### Finding the thickness of a film with (001) faces that gives BaS (rock salt) a chosen band gap

The aim is to find the thickness of a film with (001) faces at which the band gap of BaS (rock salt) reaches 2.21 eV, within 0.01 eV. Calculations with PBE in PySCF are used to answer this. The choice is limited to 9.6, 12.9, 16.1 and 19.3 Å, because runs were possible only at these settings.

The first run, at 16.1 Å, gives 2.17 eV. This lies below the target. To find out which way to go, a second run is made at 12.9 Å, and it gives 2.21 eV. This is within the tolerance, so the search ended after two runs.